**Finding a target mean nearest-neighbour distance among crystals that contain chlorine**

Among 13 crystals that contain chlorine, one with a mean nearest-neighbour distance of 2.50 Å (tolerance 0.05 Å) is wanted. Candidates are calculated singly with PBEsol in the unnamed plane-wave code.

Known values of the mean atomic mass for the candidates:

| candidate | structure | mean atomic mass (u) |
|---|---|---|
| CsKICl | P4/mmm | 83.6 |
| ZrVN2Cl | I-4m2 | 41.1 |
| SrBiClO2 | Cmcm | 72.8 |
| CoH4Cl2O2 | C2/m | 18.4 |
| Cd3Br3ClF2 | Fmm2 | 72.3 |
| KAg2Cl3 | Immm | 60.2 |
| K2Ag4IBrCl4 | Pm | 71.5 |
| Bi2I2NCl | P-4m2 | 120.2 |
| K2TeCl6 | Fm-3m | 46.5 |
| Cd2AsCl | R3m | 83.8 |
| CsK3I2Cl2 | I4/mmm | 71.9 |
| RbKAl2Cl8 | Cmmm | 38.5 |
| La2I2NCl | P-4m2 | 96.8 |

Earlier results for crystals that contain chlorine show that those with a higher mean atomic mass mostly have a larger mean nearest-neighbour distance. This guides the choice of the next candidate. The first candidate is CsKICl, with a mean nearest-neighbour distance of 3.42 Å. Too high. The next candidate, RbKAl2Cl8, has a lower mean atomic mass of 38.5 u and gives 2.51 Å. This crystal meets the target of 2.50 Å within tolerance, so the search stops.